A crystal with a chosen volume per atom among crystals that contain calcium

We looked for a crystal among 9 crystals that contain calcium whose volume per atom is 26.902 Å³, within 0.700 Å³, calculating one candidate at a time using PBE in VASP 6.6.1. For each candidate the mean atomic mass is already known. It is listed here.

| candidate | mean atomic mass (u) |
|---|---|
| CaV4Cu3O12 (Im-3) | 31.32 |
| SrCaHf2O6 (P4/mmm) | 58.07 |
| Ca2GaAuO4 (P4/mmm) | 51.36 |
| SrCaRe2Bi4 (P4mm) | 167.00 |
| CaMgTeSe (R3m) | 67.74 |
| Cs5SrCaP3 (I-4m2) | 88.52 |
| CaAg (CsCl type) | 73.97 |
| Ca7Mn4Ga13 (Pm) | 58.61 |
| CaZnAsI (R3m) | 76.82 |

Earlier data on crystals that contain calcium point the way here. Those with a higher mean atomic mass mostly show a larger volume per atom.

A first calculation for Ca2GaAuO4 yields a volume per atom of 13.738 Å³.

Since the value is too low, the next candidate should have a higher mean atomic mass. That is Cs5SrCaP3, at 88.52 u, and it yields 39.223 Å³.

A linear estimate from the last two results points to a mean atomic mass near 70.55 u. The closest remaining candidate is CaMgTeSe, at 67.74 u, which yields 26.545 Å³.

The search is finished: this is the crystal that was sought, found after three runs.